The aim is to identify one of 12 crystals of the Cu3Au type with a density of 9.70 g/cm³, accurate to 0.60 g/cm³, and PBEsol calculations in Quantum ESPRESSO 7.5 are carried out candidate by candidate. Listed below is the known mean atomic mass of each candidate crystal.

```
candidate  mean atomic mass (u)
Al3Rh                        46
Mg3In                        47
VZn3                         62
K3Ag                         56
ZnAu3                       164
LiSc3                        35
CuAg3                        97
CuAu3                       164
Rh3Ru                       102
Al3Ag                        47
CoCu3                        62
VRh3                         90
```

The choice of candidates was guided by earlier results for crystals of the Cu3Au type, in which a higher mean atomic mass is mostly accompanied by a higher density.

1. CuAu3 is taken as the first candidate and yields 17.36 g/cm³.
2. The value lies above the target, which points to a candidate whose mean atomic mass is lower. For CuAg3, with 97 u, the result is 10.44 g/cm³.
3. Joining the last two results by a straight line suggests a mean atomic mass near 90 u. The nearest remaining candidate is VRh3, with 90 u, for which the result is 11.26 g/cm³.
4. The result for VRh3 has moved away from the target, contrary to the rule of thumb, so the mean atomic mass is evidently not all that matters. Because the last value is too high, CoCu3 is chosen next for its lower mean atomic mass of 62 u, yielding 9.35 g/cm³.

After four runs, CoCu3 is found to meet the target, with 9.35 g/cm³.